Using UPET with PET-OMat-S, a series of runs for TaNbRu6 (P4/mmm) was made to locate the strain along [100] under uniaxial stress that gives a density of 12.309 g/cm³ to within 0.005 g/cm³. Runs are restricted to -1.5, -0.75, 0, +0.75 and +1.5 %.

The first run, at -0.75 %, gives 12.360 g/cm³. So far the result is too high, and stretching a crystal usually lowers its density. The search therefore moves to +0.75 %, where the value is 12.310 g/cm³. The result meets the target of 12.309 g/cm³ within the tolerance, which ends the search.